# Adjustment of biaxial strain in the (001) plane for a prescribed density of HfC (rock salt)

Calculations with PBEsol in VASP 6.6.1 were used to determine the biaxial strain in the (001) plane at which the density of HfC (rock salt) reaches 12.57 g/cm³, within 0.03 g/cm³. No settings other than -1, 0, +1 and +2 % were considered in the calculations.

The search is started at 0 %, where 12.96 g/cm³ is obtained. The next run used +2 %, which gave 12.55 g/cm³. This setting was chosen on the side indicated by physics, since stretching a crystal usually lowers its density and the preceding value was too high. The target 12.57 g/cm³ is thereby reached within the tolerance, and no further runs were made.